Search over pressure for a target volume per atom in Mg2GeO4 (spinel)

At what pressure does the volume per atom of Mg2GeO4 (spinel) come to 9.884 Å³, within 0.030 Å³? To answer this, we carried out PET-OMat-S calculations with UPET. Only the settings 0, 3, 6 and 9 GPa are accessible in these calculations.

Starting at 3 GPa, we obtain 10.199 Å³.

At this point the value is too high. It is known that pressure lowers the volume per atom. Following this, we chose 6 GPa, which gives 10.030 Å³.

The linear estimate based on the last two runs is about 8.6 GPa. At 9 GPa, the nearest setting available, the result is 9.875 Å³.

This is within the tolerance of the target, and the search ends here.